CsPbBr3 (cubic perovskite): the strain along [110] under uniaxial stress is sought at which the transverse strain equals 0.41 % within 0.09 %. Runs use PBE in ABINIT. Runs are available only at -2.4, -1.2, +1.2 and +2.4 %.

At +1.2 % the result is -0.44 %. The value is too low. Since a crystal that is stretched in one direction usually shrinks across it, the next setting is -1.2 %, which gives 0.45 %. This is within tolerance. The search ends. The interpolated setting for exactly 0.41 % is about -1.09 %.